This section looks for a band gap of 1.338 eV, within 0.080 eV, among 10 crystals of space group I-42d. We compute the band gap of each candidate separately, with r2SCAN+SOC in the unnamed code.

The following table lists the formation energy of the candidates. All values come from earlier calculations.

| candidate | formation energy (eV/atom) |
|---|---|
| GaAuS2 | −0.454 |
| YCuTe2 | −0.838 |
| TlCuSe2 | −0.296 |
| ZnBeTe2 | −0.498 |
| ScCuSe2 | −1.144 |
| InCuSe2 | −0.557 |
| LiGaS2 | −1.214 |
| GaCuS2 | −0.732 |
| InAgSe2 | −0.535 |
| ScAgSe2 | −1.146 |

For crystals of space group I-42d, a higher formation energy mostly goes with a smaller band gap. The search uses this trend to pick candidates.

For TlCuSe2, the first candidate, the band gap is 0.000 eV.

This is too low. So a crystal with a lower formation energy is next: GaCuS2, with a formation energy of −0.732 eV/atom. It gives 1.244 eV.

A linear estimate from the last two results points to a formation energy near −0.765 eV/atom. The closest remaining candidate is YCuTe2 (−0.838 eV/atom). Its result is 1.291 eV.

This meets the target of 1.338 eV, so the search ends here.